Which of the 11 crystals of space group P4/m reaches an effective hole mass of 0.29 mₑ, within 0.04 mₑ? We answer this by calculating candidates one at a time with PBE in GPAW 26.7.0.

The table below lists the band gap of each candidate, taken from earlier calculations.

| candidate | band gap (eV) |
|---|---|
| Sr2ZrSnO6 | 3.08 |
| Tl12Br8NF | 1.06 |
| KNa2SbI6 | 0.28 |
| Cs2GePbI6 | 1.01 |
| Cs2CdSnI6 | 0.72 |
| Li2SnPbI6 | 1.13 |
| Cs2GeSnI6 | 0.50 |
| Rb2CdSnI6 | 0.96 |
| Cs2SnPbI6 | 1.01 |
| Na2TaNbO6 | 1.94 |
| Sr2HfSnO6 | 3.34 |

For crystals of space group P4/m, previous results suggest that the band gap and the effective hole mass tend to rise together: a larger band gap mostly means a larger effective hole mass. The search makes use of this.

For the first candidate, Sr2ZrSnO6, the result is 1.21 mₑ. The result is above the target, which points to a crystal with a smaller band gap. Next is Tl12Br8NF (1.06 eV), giving 0.44 mₑ. From a linear estimate through the last two points, the target corresponds to a band gap near 0.67 eV. The closest candidate left is Cs2CdSnI6, at 0.72 eV, which yields 0.31 mₑ. This crystal meets the target within the tolerance, so no further candidates were needed after three runs.